At what biaxial strain in the (111) plane does the phonon-limited electron mobility at 300 K in the strained plane of ZnSe (zinc blende) reach 774 cm²/(V s), to within 3 cm²/(V s)? This is answered with a series of PBEsol calculations in Quantum ESPRESSO. Mobilities combine HSE06 bands (VASP) with GGA electron–phonon couplings (Quantum ESPRESSO). The workflow supports runs at the following settings only: -2, -1, 0, +1 and +2 %.

Starting at 0 % gives a value of 799 cm²/(V s). This is too high, and one run does not show which way to go, so a second run is made at -1 %. It gives 800 cm²/(V s). The change was in the wrong direction, so we turn back and run at +1 %, which yields 774 cm²/(V s). As this falls within the tolerance, the search is complete after three runs.